Search among crystals of space group P-6m2 that contain iridium for a target Drude plasma energy

Which of 12 crystals of space group P-6m2 that contain iridium has a Drude plasma energy of 5.6 eV within 0.1 eV? Candidates are calculated one after the other with PBEsol in VASP.

Values of volume per atom for each candidate, from earlier calculations, are listed below.

```
candidate  volume per atom (Å³)
CoIrRu2                   12.85
Co2NiIr                   11.68
NiIrRu2                   12.93
Pt3Ir                     14.87
Ag3Ir                     15.79
IrRu5                     13.44
CuIr3                     13.61
IrRu3                     13.51
Ir3Mo                     14.32
CoIr                      12.54
FeNiIr2                   12.47
IrMo3                     15.10
```

Earlier results for crystals of space group P-6m2 that contain iridium show that those with a larger volume per atom mostly have a higher Drude plasma energy. This guides the choice of candidates.

The search starts with CoIrRu2, which gives 6.8 eV.

The result exceeds the target. The next candidate has a smaller volume per atom: Co2NiIr (11.68 Å³), which gives 5.6 eV.

With this result the target of 5.6 eV is met. This is the crystal sought.